Using PBE in the unnamed code, we seek the uniaxial strain along z for which the pressure of Sc (hcp) comes to 1.4 GPa, allowing a tolerance of 0.1 GPa. Only the settings -3, -2.5, -2, -1.5, -1, -0.5, +0.5, +1, +2, +2.5 and +3 % were available for the calculations, and any answer must be drawn from them.

The search opens with a run at -1 %, which gives 0.5 GPa. The value so far was too low. Because stretching a crystal lowers the pressure in it, the next run used -2.5 %, which gave 1.4 GPa. This meets the target of 1.4 GPa within the tolerance, and the search stops.